At which share of Sc replaced by Li does Sc (fcc) have a lattice parameter a of 4.3803 Å, within 0.0100 Å? To find out, we run PBEsol calculations in Quantum ESPRESSO 7.5 at several settings. Calculations are available only at 0, 25, 75 and 100 %, so the answer has to be chosen from among these settings.

Starting at 100 %, the result is 4.3221 Å.

We started at one end of the available settings, and the value there is too low. Only the settings on the opposite side can help, so the next run uses 75 % and yields 4.3745 Å. Since this lies within the tolerance of the target value, we stop here, having made two runs in total.